This section determines the biaxial strain in the (001) plane for which the density of states near the Fermi level of Sr2CaRuO6 (I4/m) is 0.451 states/eV per atom within 0.005 states/eV per atom. All runs use LDA in SIESTA 5.4.2. All structures used here had previously been relaxed with r2SCAN. Runs are available at -2.4, -1.6, -0.8 and 0 % and at no intermediate or further settings.

The run at 0 % is the first and gives 0.489 states/eV per atom. With the first run at the edge of the range giving too high a value, the search could only move in one direction. −0.8 % was therefore used next and gave 0.464 states/eV per atom. The change was in the right direction but too small. Going further, to −1.6 %, gives 0.437 states/eV per atom. The results for the neighbouring settings −1.6 % and −0.8 % enclose 0.451 states/eV per atom, but both miss it by more than the tolerance. The search therefore finds no suitable setting. The closest value is 0.464 states/eV per atom for −0.8 %, and a straight line between the two results gives about −1.19 %.

The following table gives every run described above, in the order performed.

```
strain (%)  DOS within 0.2 eV of the Fermi level (states/eV per atom)
0                                                               0.489
−0.8                                                            0.464
−1.6                                                            0.437
```